### Screening crystals of space group P4mm for a specified formation energy

The question in this section is which of 10 crystals of space group P4mm has a formation energy of −0.6098 eV/atom, to within 0.0900 eV/atom. The formation energy was calculated one candidate at a time with r2SCAN+rVV10 in VASP 6.6.1.

Values of the mean nearest-neighbour distance from earlier calculations are available for all the candidates and are listed in the table.

| candidate | mean nearest-neighbour distance (Å) |
|---|---|
| MgSn3O4 | 2.118 |
| CdGeSe2 | 2.728 |
| CdPbSe2 | 2.774 |
| GeSnBr2O2 | 2.435 |
| KTiO3 | 2.014 |
| Cd2CuSn3O6 | 2.142 |
| Cd4TeSeS2 | 2.679 |
| SrSnBr2O2 | 2.510 |
| MgTiO3 | 1.880 |
| CdSnSe2 | 2.747 |

Earlier results for crystals of space group P4mm show that those with a larger mean nearest-neighbour distance mostly have a higher formation energy, and this was used to guide the choice of candidates.

I began with SrSnBr2O2, which gives −1.9168 eV/atom.

The value is below the target, so the next candidate has a larger mean nearest-neighbour distance. This is CdPbSe2 (2.774 Å), which gives −0.4154 eV/atom.

A linear estimate based on the last two results suggests a mean nearest-neighbour distance of about 2.740 Å. Of the remaining crystals, CdSnSe2 (2.747 Å) lies nearest to this, and its result is −0.2915 eV/atom.

CdSnSe2 gives a result further from the target, which goes against the rule of thumb and shows that the mean nearest-neighbour distance is not all that counts. The search continues below. Since the result is too high, I moved to Cd4TeSeS2, whose mean nearest-neighbour distance is smaller at 2.679 Å, and this gives −0.5838 eV/atom.

This is within the tolerance, so this crystal is the one that was being looked for.